# Setting biaxial strain in the (010) plane for a target band gap in SiGeO4 (C2)

The question is at which biaxial strain in the (010) plane the band gap of SiGeO4 (C2) reaches 3.57 eV, within 0.02 eV. Calculations with AM05 in VASP answer it. The structures used here come from an earlier relaxation with PBE. Each run must use one of the settings 0, +1, +2 and +3 %.

At 0 % the result is 3.97 eV. The opening run used the extreme setting at one end. Its value lay above the target. The remaining candidates all lie on one side of it. Of these, +2 % comes next. It yields 3.73 eV. A straight line through the two latest points reaches the target at roughly +3.3 %. The setting +3 % comes closest. The run there gives 3.58 eV. This value counts as a match for the target of 3.57 eV. The search ends here.